For Sn6As3P (R-3m), we look for the pressure that gives a lattice parameter a of 9.29 Å, to within 0.01 Å. Each run is an r2SCAN calculation in the unnamed plane-wave code. We can carry out runs at 0, 0.5, 1 and 2 GPa and at no other settings.

Our first calculation is made at 0 GPa. It gives 9.44 Å.

So far the value is too high. Physics gives a clear hint here: pressure usually shortens the lattice parameters. Following that hint, we move to 1 GPa and obtain 9.36 Å.

Drawing a straight line through the last two results, we expect the target at roughly 1.88 GPa. We run at 2 GPa, the closest available setting, and obtain 9.29 Å.

The search is finished, since this value is close enough to 9.29 Å. It took three runs.